We want to find the share of Ag replaced by Li at which AgBr (rock salt) has a Poisson's ratio of 0.393, give or take 0.009. The runs use PET-OMAD-S in UPET 0.3.1. You can choose from 0, 25, 75 and 100 %. Other settings cannot be run.

At 75 %, the first calculation comes out at 0.318. That is too low, and one run does not tell us which way to go, so we try 100 % next. It gives 0.237. The step took us in the wrong direction, so the next run is at 0 %, on the opposite side. The result is 0.413. The target lies between the results at 0 % and 75 %, so we try 25 %, which sits between them. It gives 0.387. That is close enough to 0.393, and the search ends after four runs.